## Finding the biaxial strain in the (001) plane at which Y2C3N6 (C2/m) reaches the wanted minimum direct gap

You want to know what biaxial strain in the (001) plane brings the minimum direct gap of Y2C3N6 (C2/m) to 2.52 eV, give or take 0.01 eV. I find out with PBEsol in the unnamed code. I can run the calculations at -4.5, -3, -1.5 and 0 % and at no other settings.

The first run, at 0 %, gives 2.55 eV.

The first run was made at an extreme of the available settings, and the value obtained was too high. Only the settings on one side therefore remain, and -3 % is taken next. It gives 2.45 eV.

The linear estimate from the last two runs puts the target at about -0.9 %. At -1.5 %, the closest setting I can use, the value is 2.51 eV.

It falls within the tolerance, which ends the search after three runs.